This search goes through 14 crystals that contain silicon to find a mean nearest-neighbour distance of 2.426 Å within 0.040 Å. The calculations use PET-OMAD-S in UPET 0.3.1, one candidate at a time.

The mean atomic mass of each candidate is already known and is listed below.

| candidate | structure | mean atomic mass (u) |
|---|---|---|
| HfSiO4 | P-3m1 | 45 |
| HfNb3Si4 | Pmm2 | 71 |
| SiGe2 | Imma | 58 |
| SiO2 | Cmcm | 20 |
| Si2Ge | P3m1 | 43 |
| SiPb | I-4m2 | 118 |
| Zr2TiNbSi8 | Amm2 | 46 |
| ZrNb2Si2N5 | R3m | 40 |
| TiPtSi2 | Pmn2_1 | 75 |
| Ba2Si3Ge | Imm2 | 72 |
| Si7Ge3 | R3m | 41 |
| SiH2S | P4/mmm | 16 |
| Pd2SiGe | Pmn2_1 | 78 |
| SiO2 | P6_222 | 20 |

Among crystals that contain silicon, a higher mean atomic mass mostly goes with a larger mean nearest-neighbour distance. This is known from earlier results. We use it to choose the next candidate.

Starting with SiO2 (Cmcm), the result is 1.612 Å. Since the value is too low, TiPtSi2 is taken next for its higher mean atomic mass of 75 u. The result is 2.499 Å. Drawing a straight line through the last two results gives a mean atomic mass near 70 u. HfNb3Si4, with a mean atomic mass of 71 u, is the nearest candidate left and yields 2.630 Å. HfNb3Si4 does not follow the rule of thumb, as its result moved away from the target. Other factors besides the mean atomic mass play a role. Since the value is too high, SiGe2 is taken next for its lower mean atomic mass of 58 u. The result is 2.405 Å. The crystal therefore meets the target. No further candidates were examined.